The goal here is to find, among 13 crystals of four elements, one with a transverse speed of sound of 2.871 km/s, within 0.070 km/s. Candidates were calculated one after another with MACE-MPA-0 in MACE 0.3.16. Previous calculations already provide the volume per atom for all candidates. They are collected in the table.

```
candidate             volume per atom (Å³)
Y2AlGa2N5 (R-3m)                     11.37
ZrTaNb2N4 (P3m1)                     11.11
GdAl2GaO6 (Cm)                       11.79
Sn2Pb3Se4S (R3m)                     28.63
ZnAlPSe (R3m)                        22.04
ZrHfGe2O8 (I-4m2)                    12.04
CoPd6PtSi8 (Pm)                      14.39
Si4Ge4PbC (Imm2)                     20.97
SmGa2FeNi (I-4m2)                    17.35
Y2GaInO6 (P-6m2)                     13.73
GaNiPdAs (Pmn2_1)                    15.29
InCuSnBi (P3m1)                      26.38
Ni3PtSi4Ge4 (I4/mmm)                 15.56
```

Earlier results for crystals of four elements show that those with a larger volume per atom mostly have a lower transverse speed of sound. This guides the choice of the next candidate.

First in line is Si4Ge4PbC. Its transverse speed of sound is 2.354 km/s.

Since the value is too low, the next candidate should have a smaller volume per atom. That is Ni3PtSi4Ge4, at 15.56 Å³, and it yields 2.247 km/s.

Contrary to the rule of thumb, Ni3PtSi4Ge4 took the value further from the target. The volume per atom is evidently not the only factor, so the search carries on. Since the value is too low, the next candidate should have a smaller volume per atom. That is Y2AlGa2N5, at 11.37 Å³, and it yields 3.256 km/s.

Drawing a straight line through the two most recent results gives a volume per atom of roughly 12.97 Å³. Among those left, Y2GaInO6 (13.73 Å³) is nearest, and its result is 3.372 km/s.

The result for Y2GaInO6 moved away from the target, against the rule of thumb, so the volume per atom is not all that matters. The search continues. Since the value is too high, the next candidate should have a larger volume per atom. That is GaNiPdAs, at 15.29 Å³, and it yields 2.059 km/s.

A linear estimate from the last two results points to a volume per atom near 14.33 Å³. The closest remaining candidate is CoPd6PtSi8, at 14.39 Å³, which yields 2.826 km/s.

This crystal is the one we were looking for, so the search stops here.